Target mean nearest-neighbour distance of In4BiSbP2 (Pmm2): determination of the required strain along [100] under uniaxial stress

Sought is the strain along [100] under uniaxial stress at which In4BiSbP2 (Pmm2) has a mean nearest-neighbour distance of 2.669 Å, within 0.001 Å. Calculations with r2SCAN in VASP are used. Calculations can be carried out only at -1.5, -1, -0.5 and 0 %.

At −1.5 %, a value of 2.662 Å is obtained. It is known that stretching a crystal usually moves its atoms apart. With the current value too low, −1 % was therefore chosen next, and 2.665 Å was obtained. From a straight line through the last two results, the target is expected at about −0.33 %. The run at −0.5 %, the nearest possible, gives 2.668 Å. With this, 2.669 Å is matched within the tolerance after three runs, and the search is closed.